## Target work function for SrAl4 (I4/mmm): search over thickness of a film with (100) faces

At which thickness of a film with (100) faces does the work function of SrAl4 (I4/mmm) come to 3.68 eV, within 0.01 eV? Calculations with r2SCAN in GPAW 26.7.0 are used to answer this. Runs can be performed at 6.6, 8.8, 11 and 13.2 Å, and at no other setting.

Run 1 is made at 13.2 Å and gives 3.65 eV.

The first run used the extreme setting at one end of the available range, and its value was already too low. Only settings on one side of it could therefore raise the value, and the next run used 11 Å, which gave 3.68 eV.

The deviation from the target is within the tolerance. The search therefore ends.